So for MoO3 (single layer), we're looking for the biaxial strain in its plane where the electron affinity comes out at 6.49 eV, within 0.01 eV. The runs are PBE, done in Quantum ESPRESSO. We can't pick any setting we like. We can run at 0, +0.5, +1 and +2 %, and only there.

We start at 0 %. That gives 6.58 eV. Too high at the extreme setting. So we can drop that end and look only the other way. +0.5 % is next. The result is 6.53 eV.

Draw a straight line through the last two runs. It hits the target at about +0.90 %. The nearest setting we can use is +1 %. There we get 6.48 eV. That is within the tolerance. We stop here.